**Adjusting pressure to reach a target minimum direct gap for Ta2O5 (I4/mmm)**

At which pressure does the minimum direct gap of Ta2O5 (I4/mmm) equal 1.721 eV, within 0.009 eV? PBE calculations in GPAW are used to answer this. Before the calculations, the structures were relaxed using PBEsol. Runs are available at 0, 2.5, 5 and 10 GPa and at no intermediate or further settings.

The run at 5 GPa is the first and gives 1.790 eV. The first value exceeds the target. To find which way to go, 2.5 GPa is tried next, which gives 1.742 eV.

The direction was right, but a larger step is needed. At 0 GPa, the result is 1.696 eV. No available setting meets the target. The neighbouring settings 0 GPa and 2.5 GPa give results on either side of 1.721 eV, both outside the tolerance. 2.5 GPa comes closest with 1.742 eV, and linear interpolation places the target at about 1.4 GPa.